We want to find the strain along [111] under uniaxial stress at which InTe (rock salt) has a density of 6.52 g/cm³, give or take 0.01 g/cm³. To get there, we run r2SCAN-L in VASP. The runs are limited to -2.4, -1.2, 0, +1.2 and +2.4 %, with nothing in between.

At 0 %, the result is 6.56 g/cm³. The value so far is too high, and we know that stretching a crystal usually lowers its density. That points us to +1.2 %, which gives 6.54 g/cm³. A linear estimate based on the last two runs says about +2.4 %. The nearest setting we have is +2.4 %, giving 6.52 g/cm³. This is close enough to 6.52 g/cm³, within the tolerance, so the search is done after three runs.

The table below lists every run described so far, in the order it was made.

```
strain (%),density (g/cm³)
0,6.56
1.2,6.54
2.4,6.52
```